We search 10 crystals that contain zirconium for one with an effective electron mass of 0.427 mₑ. A deviation of up to 0.020 mₑ is accepted. Each candidate is calculated in turn with GLLB-SC in GPAW. The crystal structures had been relaxed beforehand with a different method, PBE+D3(BJ). For each candidate, earlier calculations provide the band gap. The table collects these values.

| candidate | structure | band gap (eV) |
|---|---|---|
| ZrGeTe4 | Cmc2_1 | 0.44 |
| Zr3HfSe8 | P-3m1 | 0.65 |
| ZrZnI6 | R3 | 2.44 |
| ZrSnSe3S | P3m1 | 1.07 |
| ZrTiS4 | P3m1 | 0.91 |
| Zr3SnSe7S | P3m1 | 0.84 |
| ZrHfSn2Se2S6 | P3m1 | 1.16 |
| ZrSn2S6 | P-3m1 | 1.91 |
| ZrHf3S8 | P-3m1 | 1.73 |
| SrZrBr2O2 | P4mm | 4.81 |

Earlier results for crystals that contain zirconium help here. In them, band gap and effective electron mass mostly increase together. The choice of candidate follows from this.

The search begins with ZrZnI6, which gives 0.694 mₑ. This is above the target. A smaller band gap should help. ZrSnSe3S has a band gap of 1.07 eV, and its result is 0.422 mₑ. The result lies within the tolerance. So this is the crystal sought.